Calculations with PET-OMat-S in UPET 0.3.1 are carried out at several settings of biaxial strain in the (10-10) plane in order to determine where the mean nearest-neighbour distance of ScRu2 (P6_3/mmc) reaches 2.6543 Å, within 0.0020 Å. Calculations are available only at the following settings: 0, +0.75, +1.5 and +2.25 %.

The search begins at 0 %, where the result is 2.6879 Å. With the first run placed at the limit of the range and its value above the target, the choice of direction is fixed. The workflow proceeds to +1.5 %, for which the result is 2.6666 Å. The straight line through the two latest results crosses the target at about +2.37 %. Accordingly, the next run is made at +2.25 %, the closest available setting. It gives 2.6547 Å. The result matches the target within the tolerance, and the workflow stops after three runs.